### Picking a crystal from crystals of four elements by its Young's modulus

Which of 17 crystals of four elements had a Young's modulus of 117.83 GPa, within 10.00 GPa? To find out, we calculated the Young's modulus of one candidate at a time, using PET-OMat-S in UPET.

The following table shows the mean nearest-neighbour distance for each candidate, taken from earlier calculations.

| candidate | structure | mean nearest-neighbour distance (Å) |
|---|---|---|
| Sc4AlInN6 | C2 | 2.1841 |
| Al2Cu2Te3S | C2 | 2.4272 |
| Al8Ni2PtRu | C2 | 2.5184 |
| Na4Au2SbAs | Amm2 | 2.8358 |
| ScAl2In2N5 | C2/m | 2.1274 |
| Zr4Nb2C3N3 | P3m1 | 2.2829 |
| SrNiSi2O6 | C2/c | 1.7618 |
| Zn2AuIrGe2 | R3m | 2.5595 |
| Al2GaInSb4 | P-4m2 | 2.7241 |
| Rb2Sn4Br5Cl5 | Cm | 2.8214 |
| Y2CdPdSn4 | P4/mmm | 3.1620 |
| Hf2NbVN4 | Cm | 2.1367 |
| Cd2WGeO6 | R3 | 2.0133 |
| MnCrNi2As2 | Pm | 2.3818 |
| TiTaMoP3 | P3m1 | 2.4954 |
| Ta2W2Si7Ge | Imm2 | 2.6623 |
| MgCr4CoO8 | F-43m | 2.0094 |

Our choice was guided by earlier results for crystals of four elements. In those, a larger mean nearest-neighbour distance had mostly come with a lower Young's modulus.

1. The search started with Zr4Nb2C3N3. The calculation gave 372.96 GPa.
2. The result was above the target. We therefore picked Na4Au2SbAs, with a larger mean nearest-neighbour distance of 2.8358 Å, and got 29.56 GPa.
3. A straight line through the last two results put the target at a mean nearest-neighbour distance of about 2.6937 Å. Of the candidates left, Al2GaInSb4 came nearest (2.7241 Å), and it gave 61.25 GPa.
4. From a linear estimate through the last two points, the target lay near a mean nearest-neighbour distance of 2.5247 Å. The nearest candidate left was Al8Ni2PtRu, with 2.5184 Å. Its result was 118.34 GPa.

The value lay within the tolerance, so this crystal was the one, and the search was complete after four runs.